### Search over pressure for a target lattice parameter c in AlInTe3 (P6_3/mmc)

At which pressure does the lattice parameter c of AlInTe3 (P6_3/mmc) come to 17.37 Å, within 0.03 Å? Calculations with PET-OMat-S in UPET 0.3.1 give the answer. Calculations are available only at the following settings: 0, 2, 4 and 6 GPa.

At 4 GPa, the first run gives 17.16 Å. The value so far is too low. Since pressure usually shortens the lattice parameters, the next run moves to 0 GPa, which gives 17.62 Å. A linear estimate from the last two runs puts the target near 2.2 GPa. We use the closest available setting, 2 GPa, and get 17.37 Å. The result lies within the tolerance, and no further runs are needed.